The question is which of 10 crystals of space group I-4m2 has a minimum optical phonon frequency of 52.93 cm⁻¹, within 3.00 cm⁻¹. I calculated the minimum optical phonon frequency one candidate at a time with PET-OMat-S in UPET.

From earlier calculations I already had the bulk modulus of each candidate:

| candidate | bulk modulus (GPa) |
|---|---|
| Mg5Se3S2 | 49.0 |
| Zn4BeSe5 | 59.0 |
| CdNi4HgO8 | 121.4 |
| YScIn2N4 | 160.3 |
| AlGa4As3P2 | 66.0 |
| YCoIrSi2 | 158.1 |
| In5As2P3 | 53.8 |
| Ge5Sn2Pb3 | 40.5 |
| Al2InAsP2 | 69.5 |
| AlGa2P2N | 95.2 |

In earlier results for crystals of space group I-4m2, the ones with a higher bulk modulus mostly had a higher minimum optical phonon frequency, which is what I used here.

The first candidate is AlGa4As3P2, and its minimum optical phonon frequency comes out as 61.45 cm⁻¹. With the value too high, the next candidate is In5As2P3, with a lower bulk modulus (53.8 GPa). It yields 46.34 cm⁻¹. A straight line through the last two results puts the target at a bulk modulus of about 59.1 GPa. Of the candidates left, Zn4BeSe5 comes nearest with 59.0 GPa, and it gives 54.00 cm⁻¹. So this is the crystal I was looking for.